For Hf3PbO8 (Immm), runs with GLLB-SC in GPAW search for the biaxial strain in the (001) plane that brings the minimum direct gap to 3.964 eV, within 0.050 eV. Before the calculations, each structure was relaxed with r2SCAN. At settings other than -3, -2, -1 and 0 %, no runs can be done.

With −3 % as the starting point, the value is 4.064 eV.

Starting from an extreme setting gave a value that was too high. That leaves settings on one side only, and −1 % comes next, with a result of 3.607 eV.

With the target between the values at −3 % and −1 %, the next run at −2 % gives 3.834 eV.

Closest to the target of 3.964 eV is −3 %, at 4.064 eV, but it still lies outside the tolerance, as does the other neighbouring setting. The two settings, −3 % and −2 %, bracket the target. A straight line between their results meets it at about −2.6 %.